# The effective hole mass of crystals that contain gallium and a search for a chosen value

We are looking for a crystal among 12 crystals that contain gallium whose effective hole mass is 1.31 mₑ to within 0.05 mₑ. The effective hole mass is calculated for one candidate after another, using rSCAN in VASP 6.6.1. The table below lists the band gap for each candidate, taken from earlier calculations.

| candidate | band gap (eV) |
|---|---|
| AlGa2As3 (Imm2) | 1.403 |
| Sc2GaInO6 (P-6m2) | 2.922 |
| GaBP2 (P-4m2) | 0.684 |
| AlGaIn2N4 (Pm) | 1.068 |
| AlGa2Sb3 (Imm2) | 0.816 |
| GaAlSb2 (P-4m2) | 0.703 |
| GaInP2 (P-4m2) | 1.339 |
| Al2GaInSb4 (R3m) | 0.357 |
| GaInBi2O6 (P-6m2) | 1.608 |
| GaHO2 (Pnma) | 4.313 |
| Ga3As2P (P3m1) | 1.248 |
| GaB3P4 (P-43m) | 0.654 |

Our choice was guided by earlier results for crystals that contain gallium, which show that those with a larger band gap mostly also have a larger effective hole mass.

1. The first candidate is AlGa2As3, and its effective hole mass comes out as 0.17 mₑ.
2. Since we are below the target, we look for a larger band gap. For GaInBi2O6 it is 1.608 eV, and the result is 1.31 mₑ.

This is the crystal we were looking for, so the search ends here after two runs.